Our aim is a volume per atom of 16.540 Å³ for Ti5Nb5Ge6 (Amm2), within 0.020 Å³. The setting to vary is the strain along [100] under uniaxial stress, and each run is a PBEsol calculation in Quantum ESPRESSO 7.5. Runs can be done at 0, +1.2, +2.4 and +3.6 %, but not at any setting in between or beyond.

Our starting point is 0 %, which gives 16.415 Å³.

So far the value is too low. Since stretching a crystal usually gives it more volume, the next setting to try is +2.4 %, which gives 16.679 Å³.

From a straight line through the two latest results, the target should be reached at about +1.1 %. Running at +1.2 %, the nearest option, gives 16.546 Å³.

This lies within the tolerance, and we stop here after three runs.